The elastic constant C13 of 12 crystals that contain cerium is computed candidate by candidate at the MACE-MPA-0 level in MACE until a value of 74 GPa within 2 GPa is obtained. Below, the candidates are given with the formation energy known from earlier calculations.

```
candidate   structure  formation energy (eV/atom)
CeIn3Hg2Rh      P-4m2                      −0.328
CeTi2Ge2Sb       P4mm                      −0.439
Ce2AlRuO6      P4/mmm                      −2.663
CeTi2Ga2Sb       P4mm                      −0.308
CeGaNi2As        I4mm                      −0.676
Ce2CuS4        I4/mmm                      −1.398
CeY2H9          P-3m1                      −0.625
LaCeH6           R-3m                      −0.614
Ce2CuO4        I4/mmm                      −2.836
KCeTiO4        P4/nmm                      −3.091
CeLu2H9         P-3m1                      −0.612
CeTiS2           R-3m                      −1.608
```

Among crystals that contain cerium, a lower elastic constant C13 has mostly been found together with a higher formation energy in earlier work. The selection is guided accordingly. A value of 48 GPa is obtained for CeIn3Hg2Rh, the first candidate. The value falls short of the target, so a candidate with a lower formation energy is chosen. For Ce2CuS4 (−1.398 eV/atom), 40 GPa is obtained. Contrary to expectation, the result for Ce2CuS4 departs further from the target. The formation energy thus provides only a partial guide, and the search goes on. A lower formation energy is sought next because the value is too low, and Ce2CuO4, with a formation energy of −2.836 eV/atom, gives 73 GPa. This crystal is therefore the one sought, and the search was ended after three runs.